At which biaxial strain in the (100) plane does the density of CsSrCl3 (Cmcm) reach 3.303 g/cm³, within 0.007 g/cm³? To answer this, calculations with PBEsol in GPAW are run at several settings. For this question we are restricted to runs at -0.75, 0, +0.75 and +1.5 %.

Starting at 0 %, we obtain 3.285 g/cm³.

The result up to this point is too low. It is known that stretching a crystal usually lowers its density, so the setting has to be shifted accordingly, and with −0.75 % the calculation gives 3.318 g/cm³. Between the neighbouring settings −0.75 % and 0 % the result passes the target of 3.303 g/cm³, but neither of them lands within the tolerance. The search therefore stops here, with −0.75 % as the closest setting at 3.318 g/cm³. Drawing a straight line between the two results, one would expect to hit the target at about −0.41 %.